This search looks for the share of Cs replaced by K at which Cs2Se3 (Cmc2_1) has a mean nearest-neighbour distance of 2.81 Å, within 0.01 Å. Each run uses PBE in Quantum ESPRESSO. Runs are available only at 0, 25, 50, 75 and 100 %.

At 100 %, the first run gives 2.79 Å.
The starting setting was the most extreme one available. Its value fell short of the target. Settings on the far side do not exist, so the search moved the other way. With 75 %, the value is 2.81 Å.
With 2.81 Å at 75 %, the search ends. It needed two runs.